At what pressure does the volume per atom of PbSe (rock salt) reach 27.91 Å³, to within 0.20 Å³? We answer this with calculations using PBE in Quantum ESPRESSO 7.5. We are restricted to the settings 0, 2, 4, 6 and 8 GPa, and no other runs can be performed.

Our first run is made at 0 GPa, and it gives 29.97 Å³. So far the value is too high. Since pressure lowers the volume per atom, the next setting should lie on the side that corrects this, and we therefore try 2 GPa, which gives 28.83 Å³. The straight line through the two latest runs meets the target at about 3.6 GPa. Taking the nearest available setting, 4 GPa, we find 27.88 Å³. The result lies within the tolerance, and the search for 27.91 Å³ is complete after three runs.